We look for the pressure that brings the lattice parameter b of TaIrO4 (P2_1/c) to 4.92 Å, to within 0.01 Å, with MACE-MPA-0 calculations run in MACE 0.3.16. Runs can be done only at 0, 5, 10, 15 and 20 GPa.

A first calculation at 5 GPa yields 5.00 Å. So far the result is too high, and pressure usually shortens the lattice parameters. The search therefore moves to 15 GPa and obtains 4.95 Å.

A linear estimate based on the last two runs gives about 21.0 GPa. The closest setting available is 20 GPa, with 4.92 Å. The result is close enough to 4.92 Å, and the search ends here.

Below are the runs described above, in order of execution.

| pressure (GPa) | b (Å) |
|---|---|
| 5 | 5.00 |
| 15 | 4.95 |
| 20 | 4.92 |